Aim: find which of 14 crystals that contain arsenic has a formation energy of −1.93 eV/atom, within 0.04 eV/atom. The formation energy is calculated with PBE in SIESTA, one candidate at a time.

The volume per atom of every candidate is known from earlier calculations:

```
candidate    structure  volume per atom (Å³)
Al5As2P3           R3m                  22.2
Al4Ga2As5N        P3m1                  21.7
Al2GaAs2P         Imm2                  23.0
TaNb2VAs2P2     Pmn2_1                  16.4
AlPtIrAs        Pmn2_1                  16.3
GaSb3As4           R3m                  34.6
K2Be2AsP         P-6m2                  21.7
Al4Ga3As6P          Cm                  23.5
Al6AsN5             Cm                  12.3
Al4AsP2N           R3m                  19.0
Li2NbAsO6           R3                  10.9
In2AsP             R3m                  28.4
In4Sb3As          P3m1                  35.2
Al4SbAs2P           Cm                  24.7
```

For crystals that contain arsenic, earlier results link volume per atom and formation energy. A larger volume per atom mostly comes with a higher formation energy. The choice below follows this.

Al4SbAs2P is calculated first. The formation energy is −0.42 eV/atom. Above the target. Next candidate: Li2NbAsO6, with a smaller volume per atom of 10.9 Å³. Result: −1.95 eV/atom. It matches −1.93 eV/atom within the tolerance. The search ends with this crystal.